Among films with (010) faces: which crystal has the electron affinity we need

Here we search 9 films with (010) faces for an electron affinity of 4.481 eV. The tolerance is 0.100 eV. We calculate one candidate after the other with PBE in CP2K. The crystal structures were relaxed beforehand with a different method, PBEsol. From earlier calculations, each candidate has a known band gap. The table collects them.

| candidate | crystal structure | film | band gap (eV) |
|---|---|---|---|
| LaY3O6(010) | Cm | 5.5 Å | 2.5 |
| LaYO3(010) | C2/m | 7.6 Å | 2.8 |
| Bi2Sb2Te5Se(010) | Cm | 4.3 Å | 1.2 |
| In3SbAsP(010) | Imm2 | 8.7 Å | 0.7 |
| AlHO2(010) | Pnma | 5.7 Å | 4.4 |
| Al3As2P(010) | Cc | 11.9 Å | 1.0 |
| Y2HfGeO7(010) | Cm | 13.9 Å | 3.7 |
| Si2Ge3Sn(010) | Cm | 6.1 Å, H-capped | 1.5 |
| AlIn2N3(010) | Imm2 | 20.3 Å | 0.6 |

Earlier results for films with (010) faces show that those with a larger band gap mostly have a smaller electron affinity. We use this to guide the choice. First up is Si2Ge3Sn(010), with an electron affinity of 2.957 eV. That is too low. So next we pick a crystal with a smaller band gap: AlIn2N3(010), at 0.6 eV. It gives 4.499 eV. This is the crystal we were looking for.